The aim here is to identify, among 11 crystals of the CsCl type, a crystal whose lattice parameter a equals 2.87 Å within 0.02 Å. Candidates are calculated one after another with RPBE in VASP. The following table lists the candidates together with their known mean atomic mass.

\begin{tabular}{lr}
\hline
candidate & mean atomic mass (u) \\
\hline
ZnAu & 131.18 \\
GaIr & 130.97 \\
AlCu & 45.26 \\
AlRh & 64.95 \\
AlIr & 109.60 \\
AlCo & 42.96 \\
FeSi & 41.97 \\
InCu & 89.18 \\
CuSn & 91.13 \\
TiRu & 74.47 \\
CaCd & 76.24 \\
\hline
\end{tabular}

Previous results for crystals of the CsCl type indicate that the lattice parameter a is mostly larger where the mean atomic mass is higher. This relation informs the selection.

1. The search begins with AlRh, whose lattice parameter a is calculated to be 3.02 Å.
2. This result is too high, so a crystal with a lower mean atomic mass is taken next: AlCu, with a mean atomic mass of 45.26 u. It gives 3.02 Å.
3. To lower the result, the search moves to a lower mean atomic mass, selecting FeSi (41.97 u). The value obtained is 2.77 Å.
4. Being too low, this value points to a crystal with a higher mean atomic mass. AlCo, with 42.96 u, is calculated next and gives 2.87 Å.

With this value, the crystal meets the target of 2.87 Å and the search is complete after four runs.